# Which of the films with (010) faces that contain boron has the wanted work function

This section describes a search among 11 films with (010) faces that contain boron for a work function of 5.255 eV, allowing 0.050 eV. Candidates are calculated one at a time with PBEsol in the unnamed plane-wave code.

The table below lists the mean nearest-neighbour distance of each candidate, as known from earlier calculations.

| candidate | crystal structure | film | mean nearest-neighbour distance (Å) |
|---|---|---|---|
| Lu2AlGaB8(010) | Amm2 | 13.8 Å | 1.952 |
| Co3B(010) | Pnma | 9.8 Å | 1.991 |
| Fe2CoNi3B3(010) | – | 8 Å, Co at the surface | 2.025 |
| ThWB4(010) | Cmmm | 9.6 Å | 2.029 |
| FeNiB2(010) | Amm2 | 4.3 Å | 1.925 |
| Fe2CoNi3B6(010) | – | 9 Å, Co at the surface | 1.923 |
| Al2GaBSb2As2(010) | Cm | 6.0 Å | 2.317 |
| MnFe2Ni3B3(010) | – | 8 Å, Mn at the surface | 2.027 |
| Fe2Ni3PdB6(010) | – | 9 Å, Pd at the surface | 1.929 |
| MnFe2Ni3B6(010) | – | 9 Å, Mn at the surface | 1.925 |
| Fe2Ni3PdB3(010) | – | 8 Å, Pd at the surface | 2.025 |

For films with (010) faces that contain boron, earlier results indicate that the work function is mostly smaller where the mean nearest-neighbour distance is larger. The choice of candidates follows this trend.

1. The search opens with FeNiB2(010), which gives 4.857 eV.
2. Since the value is too low, we choose Fe2CoNi3B6(010), which has a smaller mean nearest-neighbour distance of 1.923 Å. The calculation yields 5.218 eV.

This crystal therefore meets the target of 5.255 eV within the tolerance, and the search ends after two runs.